This entry records a search for the strain along [010] under uniaxial stress at which Al3As2P (Imm2) has a uniaxial stress of -1.022 GPa, to within 0.200 GPa. All runs use GFN1-xTB in tblite 0.8.0. Only the settings -2, -1, +1 and +2 % were available for the calculations.

A first calculation was made at +2 %. It gave 1.621 GPa.

The present result is too high, and because more stretching needs more tensile stress, the appropriate side of the range is clear. The next run, at -1 %, returned -0.906 GPa. This result falls within the accepted tolerance around the target of -1.022 GPa. No further setting was tested.